Crystals that contain tungsten: selection by formation energy

The aim is to find, among 13 crystals that contain tungsten, one with a formation energy of −2.435 eV/atom to within 0.100 eV/atom. Candidates are calculated one after another using LDA in SIESTA.

Values of the mean nearest-neighbour distance, taken from earlier calculations, are shown for every candidate in the table.

```
candidate	structure	mean nearest-neighbour distance (Å)
V2WMoSi8	Cmm2	2.5367
WMoO6	P4cc	1.8207
TaW2SnS8	Pmm2	2.4373
WC	wurtzite	1.9696
W3MoO12	R-3	1.8900
BaW2PbO8	I-4	1.9278
WMoP2Br2	P-6m2	2.5236
CrW2CN2	Amm2	2.1102
TaW3Te3Se5	Pm	2.5903
ReW2MoTe8	Pm	2.7247
TaW2MoSi8	P2/m	2.5991
TiW2CN2	Amm2	2.1410
FeCo2Ni2W3	Cmm2	2.5217
```

Among crystals that contain tungsten, a larger mean nearest-neighbour distance has mostly gone with a higher formation energy in earlier results. The choice of candidate follows this.

1. First in line is WC. Its calculated formation energy is 0.454 eV/atom.
2. Too high a result leads to WMoO6, a candidate with a smaller mean nearest-neighbour distance (1.8207 Å). The calculation gives −2.387 eV/atom.

Since its value falls within the tolerance, this crystal is the one sought.